Which of 11 crystals that contain tin has a band gap of 1.64 eV, within 0.09 eV? I calculate the band gap with LDA in ABINIT, one candidate at a time. The crystal structures used here had already been relaxed with r2SCAN.

The following list shows the mean atomic mass of all candidates, which is available before the search begins.

```
candidate,structure,mean atomic mass (u)
SiGe2SnO8,P-1,35
Si3Ge3SnC,P3m1,54
CsSnP,P6_3mc,94
Ba2TiSnO6,P4/mmm,54
SiGeSn2Se4S4,C2,65
SiGe2SnO8,C2/c,35
Zr2HfSnO8,C222,51
WSnO5,Pm,55
RbSn2Sb3O12,R-3,49
CaMgSnPBr3,Pmmm,65
Rb2SnCl6,Fm-3m,56
```

Earlier results for crystals that contain tin show that those with a higher mean atomic mass mostly have a smaller band gap. I use this to guide my choice. For RbSn2Sb3O12, the first crystal I calculate, the result is 1.74 eV. Since the value is too high, I choose a crystal with a higher mean atomic mass, namely Zr2HfSnO8 at 51 u. Its result is 3.94 eV. I expected Zr2HfSnO8 to come closer, but its result moved away from the target. The mean atomic mass is clearly not all that counts, so I continue. Since the value is too high, I choose a crystal with a higher mean atomic mass, namely CsSnP at 94 u. Its result is 0.53 eV. That is too low, so I turn to a crystal with a lower mean atomic mass: SiGeSn2Se4S4, whose mean atomic mass is 65 u. It gives 1.60 eV. This is the crystal I was looking for, so the search ends here.